Tuning the minimum optical phonon frequency of Li6BrClO2 (P4/mmm) by biaxial strain in the (001) plane

This search aimed to find the biaxial strain in the (001) plane that brings the minimum optical phonon frequency of Li6BrClO2 (P4/mmm) to 106.0 cm⁻¹, within 1.0 cm⁻¹. All runs used MACE-MPA-0 in MACE 0.3.16. Calculations could be set up at -2, -1, 0, +1 and +2 % and at no other settings.

A first run was made at 0 % and gave 100.2 cm⁻¹. Because the value was too low and one run gave no direction, we made a second run at +2 %. It came out at 85.9 cm⁻¹. A linear estimate from the last two runs gave about -0.8 %. At -1 %, the nearest available setting, the result was 105.8 cm⁻¹. That result met the target of 106.0 cm⁻¹, and no further runs were made.